# Finding a target density among crystals of space group P4/mmm that contain platinum

The aim was to find, among 13 crystals of space group P4/mmm that contain platinum, one whose density is 10.29 g/cm³ to within 0.20 g/cm³. I used EAM in LAMMPS 22 Jul 2025 and calculated one candidate at a time. The table below gives the known mean atomic mass of every candidate.

| candidate | mean atomic mass (u) |
|---|---|
| FeCo2Pt3 | 126.5 |
| NiCu9Pt2 | 85.1 |
| CuAgPt2 | 140.4 |
| CoNi6Pt | 75.8 |
| Au6PdPt | 185.4 |
| CoPt | 127.0 |
| NiCu2Pt | 95.2 |
| Ni2PdPt | 104.7 |
| FeNiPt2 | 126.2 |
| AlNi6Pt | 71.8 |
| PtMo | 145.5 |
| Ag2AuPt3 | 166.3 |
| Ni3Pt | 92.8 |

Among crystals of space group P4/mmm that contain platinum, earlier results show that those with a higher mean atomic mass mostly have a higher density. I used this to guide the choice.

For the first candidate, Ni3Pt, the density is 13.26 g/cm³. The result lies above the target, so the next candidate was AlNi6Pt, with a lower mean atomic mass of 71.8 u. Its result is 10.16 g/cm³. This crystal is the one I was looking for.